For SiC (zinc blende), which biaxial strain in the (111) plane gives an in-plane stress of −2.51 GPa? Within 0.60 GPa is close enough. Calculations with PET-OMat-S in UPET will tell. Calculations can be run at -1, -0.5, +0.5 and +1 %, and at no other setting.

To begin, we take +0.5 %. This yields 2.77 GPa.

So far the value is too high. Since more stretching needs more tensile stress, the search moves to −1 %. The result is −5.98 GPa.

On a straight line through the last two results, the target lies at about −0.41 %. At −0.5 %, the nearest available setting, we get −2.91 GPa.

This is within the tolerance, so the search ends.